Calculations with r2SCAN in GPAW are used to determine the biaxial strain in its plane at which BiSbSe3 (single layer) reaches a band gap of 0.797 eV, allowing a deviation of 0.020 eV. Calculations are available only at 0, +1.2, +2.4 and +4.8 %, so the answer can be given only in terms of these settings.

The search begins at 0 %, where the calculation yields 0.900 eV.

The opening run used a setting at the limit of the range, and its value turned out to be too high. This left only one side of the range open, so the search moved on to +1.2 %, where the value was 0.787 eV.

This falls within the tolerance around the target of 0.797 eV, so the search closes after two runs.